The aim here is to identify, among 13 point defects in crystals that contain aluminium, a crystal whose maximum gap near the Fermi level equals 3.17 eV within 0.10 eV. Candidates are calculated one after another with PBE in Quantum ESPRESSO 7.5.

Earlier calculations provide the distance to the site's neighbours for every candidate, as given in the following table.

```
candidate	crystal structure	defect	mean distance to neighbours (Å)
LiAlO2	P4_12_12	12.5% N	1.993
CsAlH4	Pnma	Ge-doped, cell of 24 atoms	1.659
Al2O3	R-3c	Zr-doped, cell of 40 atoms	2.143
GaAlN2	P3m1	Zn-doped, cell of 36 atoms	2.023
Al4GeO8	C2/m	12.5% Zn	1.927
MgAl2O4	R3m	N-doped, cell of 28 atoms	1.995
Al4GaInN6	P3m1	Sc-doped, cell of 48 atoms	2.063
AlGaIn2N4	I-4	Pb-doped, cell of 32 atoms	2.285
AlGa2N3	Cm	16.7% C	2.011
Al5GaAs3P3	Cm	Se-doped, cell of 24 atoms	2.570
Al5SbAs4	R3m	S-doped, cell of 30 atoms	2.501
AlCuS2	I-42d	Cd-doped, cell of 32 atoms	2.555
AlGa2AsP2	Imm2	N-doped, cell of 30 atoms	2.042
```

Previous results for point defects in crystals that contain aluminium indicate that the maximum gap near the Fermi level is mostly smaller where the distance to the site's neighbours is larger. This relation informs the selection.

For Sc-doped Al4GaInN6, the first candidate, the calculation yields 1.36 eV. Since the value falls short of the target, the next candidate should have a smaller distance to the site's neighbours. The choice falls on Ge-doped CsAlH4 (1.659 Å), which gives 3.10 eV. The result matches the target of 3.17 eV, so this crystal is the one sought.